**Which of the crystals of space group P2/m has the band gap we want**

I used HSE06+D3(BJ) in VASP to find which of 14 crystals of space group P2/m reaches a band gap of 0.501 eV. The tolerance was 0.060 eV, and each run covered one candidate. I took structures that had already been relaxed with r2SCAN+D3(BJ). Below is the mean atomic mass of each candidate, known before the search.

| candidate | mean atomic mass (u) |
|---|---|
| ZrTiSe4 | 75.83 |
| ZrSeS | 67.42 |
| ZrHfTi2Te8 | 115.52 |
| VPtTe4 | 126.07 |
| SnSeS | 76.58 |
| GeSeS | 61.22 |
| BaSrTl4O4 | 110.65 |
| Sb4Te5Se | 120.40 |
| TiPtTe4 | 125.56 |
| HfTiTe4 | 122.79 |
| BiSbTe3 | 142.71 |
| SiSeS | 46.37 |
| ZrTiTe4 | 108.25 |
| HfTiSe4 | 90.37 |

Among crystals of space group P2/m, a higher mean atomic mass mostly goes with a smaller band gap. That is what earlier results show. It guided my choice here.

GeSeS came first. Its band gap is 0.582 eV. The value is too high. Next came ZrSeS, with a higher mean atomic mass of 67.42 u. That gives 1.161 eV. ZrSeS took the result further from the target. That shows the mean atomic mass is only a rough guide. Since the value is too high, a candidate with a higher mean atomic mass is chosen next. This is HfTiSe4, whose mean atomic mass is 90.37 u, and its result is 0.469 eV. So this is the crystal that meets 0.501 eV.